Mean nearest-neighbour distance of AlGaSbP (Pmm2) and the strain along [010] under uniaxial stress required for a given value

Which strain along [010] under uniaxial stress gives AlGaSbP (Pmm2) a mean nearest-neighbour distance of 2.447 Å, to a tolerance of 0.001 Å? Runs with PBEsol in Quantum ESPRESSO 7.5 settle the question. The settings open to calculation are restricted to -3.6, -2.4, -1.2 and 0 %.

The search begins at 0 %, which gives 2.462 Å. Given that stretching a crystal usually moves its atoms apart, a value that is too high points towards −1.2 %. The run at that setting gives 2.454 Å.

Drawing a straight line through the two latest results gives roughly −2.3 %. The run is made at −2.4 %, the nearest available, and returns 2.447 Å. The result meets the target within the tolerance, and the search stops here, after three runs.

Table of runs, in order of execution:

| strain (%) | mean nearest-neighbour distance (Å) |
|---|---|
| 0 | 2.462 |
| −1.2 | 2.454 |
| −2.4 | 2.447 |